For MgTe (P4_2/mnm), we look for the pressure giving a lattice parameter a of 7.66 Å, accepting results within 0.01 Å. The calculations use LDA in VASP. Runs are possible at 0, 0.5, 1 and 1.5 GPa and at no other setting.

The search begins with a run at 0 GPa. The result is 7.68 Å. At this point the result is too high. It is known that pressure usually shortens the lattice parameters, so the search moves to 1 GPa, obtaining 7.57 Å. With the target bracketed by 0 GPa and 1 GPa, the search continues at 0.5 GPa. The result is 7.63 Å. As the neighbouring settings 0 GPa and 0.5 GPa bracket 7.66 Å but both miss the tolerance, the search closes without a result. The nearest value is 7.68 Å, obtained at 0 GPa, and a straight line between the two results meets the target at approximately 0.20 GPa.